For In2AsP (R3m), the biaxial strain in the (0001) plane is sought at which the volume per atom equals 27.6 Å³, within 0.1 Å³. Calculations with PET-OMat-S, carried out in UPET, provide the answer. Only the settings -2, -1, 0, +1 and +2 % are accessible to calculation.

A first calculation at 0 % yields 28.0 Å³. At this stage the result is too high. It is known that stretching a crystal usually gives it more volume, and the search therefore moves to -1 %, where the value is 27.6 Å³. This value lies within the tolerance, so no further runs are needed.